In this example we search for a value of the strain along [0001] under uniaxial stress. At that value, the band gap of Zn2SeS (R3m) should be 1.278 eV, give or take 0.009 eV. We use PW91 in GPAW for every run. Keep in mind that only a few settings are available. They are -1.2, 0, +1.2 and +2.4 %.

Let us start with +2.4 %. The result is 1.207 eV. A result that is too low at the outermost setting leaves only one direction open. The subsequent run therefore used 0 %, for which the value was 1.341 eV.

A linear estimate from the last two runs points to about +1.1 %. We cannot use that exact value. The closest setting is +1.2 %, and it gives 1.277 eV. That is what we wanted. The target of 1.278 eV is reached within the tolerance, and the search ends after three runs.